Adjustment of strain along [001] under uniaxial stress to reach the required maximum zone-centre phonon frequency without LO shift of LiF (rock salt)

At which strain along [001] under uniaxial stress does the maximum zone-centre phonon frequency without LO shift of LiF (rock salt) come to 330.8 cm⁻¹, within 1.0 cm⁻¹? Calculations with PBEsol in VASP 6.6.1 answer this. Runs are available only at the following settings: 0, +1, +2 and +3 %.

At 0 %, the first result is 315.0 cm⁻¹. First run at an extreme setting: value too low. Remaining settings are all on one side. Next run: +1 %, result 323.4 cm⁻¹. By a linear estimate, the target lies at about +1.9 %. Running at the nearest available setting, +2 %, gives 331.2 cm⁻¹. The result meets the target of 330.8 cm⁻¹ within tolerance. The search ends after three runs.